Screening films that contain magnesium by work function

Among 15 films that contain magnesium, find one with a work function of 4.7 eV to within 0.1 eV. Each candidate needs its own r2SCAN calculation in VASP 6.6.1.

Below is the mean nearest-neighbour distance for each candidate. These values come from earlier calculations.

| candidate | crystal structure | film | mean nearest-neighbour distance (Å) |
|---|---|---|---|
| YMgTl(10-10) | P-62m | 19.4 Å | 3.010 |
| MgAl2AgAu2(10-10) | P-3m1 | 3.9 Å | 2.592 |
| MgZn2CdO4(010) | Amm2 | 12.0 Å | 1.947 |
| MgZnCdO3(100) | P2_1/m | 5.5 Å | 2.012 |
| MgAlPt2(001) | P2_1 | 10.0 Å | 2.556 |
| MgReN2(11-20) | P6_3/mmc | 7.2 Å | 2.043 |
| MgIr2Si(110) | Heusler | 4.2 Å | 2.526 |
| LiMgPdSn(110) | F-43m | 6.8 Å | 2.711 |
| MgCuSb(110) | half-Heusler | 6.5 Å | 2.603 |
| MgAlB4(100) | Immm | 9.1 Å | 1.915 |
| MgCdSe2(11-20) | R-3m | 5.9 Å | 2.702 |
| MgAl2Cu(001) | Cmcm | 10.6 Å | 2.518 |
| Mg4Ni3(110) | C2/m | 11.4 Å | 2.472 |
| MgSc2Ga2(100) | P4/mbm | 7.2 Å | 2.765 |
| MgGaIn2(110) | I-4m2 | 6.6 Å | 2.981 |

Among films that contain magnesium, a larger mean nearest-neighbour distance mostly goes with a smaller work function. We use this to choose the next candidate. Start with MgAl2Cu(001). The calculated work function is 4.3 eV. Too low. The next candidate should have a smaller mean nearest-neighbour distance. We take MgReN2(11-20) (2.043 Å), which gives 4.3 eV. The value falls short. We choose MgAlB4(100) next, since its mean nearest-neighbour distance, 1.915 Å, is smaller. It gives 4.7 eV. That is the crystal we wanted. It took three runs.